**Films that contain zirconium: a search by electron affinity**

Our task is to find, among 13 films that contain zirconium, a crystal whose electron affinity is 2.2 eV, within 0.1 eV. We use PBEsol in GPAW 26.7.0 and calculate one candidate after another. Each candidate's band gap is known from earlier calculations, as shown in this table:

| candidate | crystal structure | film | band gap (eV) |
|---|---|---|---|
| SrZrO3(100) | Pnma | 5.8 Å | 3.372 |
| ZrHfO4(010) | P2_1/m | 3.4 Å | 4.252 |
| ZrO2(001) | P4_2/mnm | 4.9 Å | 2.494 |
| BaZrS3(11-20) | P3m1 | 8.9 Å | 1.615 |
| Ca2ZrGeB2P2(100) | – | 8 Å, Zr at the surface | 0.260 |
| Zr4HfO10(101) | I4/m | 8.5 Å | 3.884 |
| Zr2HfS6(11-20) | P-3m1 | 7.0 Å | 0.736 |
| ZrGeSO3(001) | – | 10 Å, S at the surface | 1.106 |
| ZrHfSe2O2(010) | – | 7 Å, Se at the surface | 0.198 |
| MgZrSb2(11-20) | R-3m | 4.0 Å | 0.885 |
| ZrGeSeO3(001) | – | 10 Å, Se at the surface | 0.303 |
| ZrSiC2(11-20) | P6_3mc | 5.0 Å | 0.160 |
| ZrZnO3(11-20) | R3c | 10.6 Å | 3.051 |

We can use a trend seen in earlier results for films that contain zirconium. Those with a larger band gap mostly have a smaller electron affinity, which tells us where to look.

First we calculate SrZrO3(100) and get an electron affinity of 1.7 eV.

The value is below the target. We move to a smaller band gap and pick ZrO2(001), with 2.494 eV, which gives 2.2 eV.

This crystal meets the target of 2.2 eV, so no more candidates need to be checked. In total the search took two runs.